The question is which of 14 crystals of space group P-3m1 that contain oxygen has a Young's modulus of 145.51 GPa, to within 9.00 GPa. The Young's modulus is calculated for one candidate at a time with PET-OMAD-S in UPET 0.3.1. Values of volume per atom already calculated for the candidates:

```
candidate,volume per atom (Å³)
W2TeO9,13.99
CrW2O9,12.98
ReW2O9,13.58
La2SeO2,20.35
K2W3O9,12.54
Bi2SO2,18.14
Ag2W3O9,12.38
W2MoO9,13.73
Sr2CaO3,15.68
Ti3Mo3C2O4,10.03
WMo2O9,13.68
La2SO2,19.61
Y2O3,13.23
BaSrO2,18.32
```

The choice is steered by earlier results for crystals of space group P-3m1 that contain oxygen, in which volume per atom and Young's modulus mostly move in opposite directions, a larger volume per atom going with a lower Young's modulus. We begin with BaSrO2. Its Young's modulus is calculated as 89.68 GPa. Too low. Moving to a smaller volume per atom, we try Sr2CaO3 (15.68 Å³), which gives 149.43 GPa. That is the one. Two runs in all.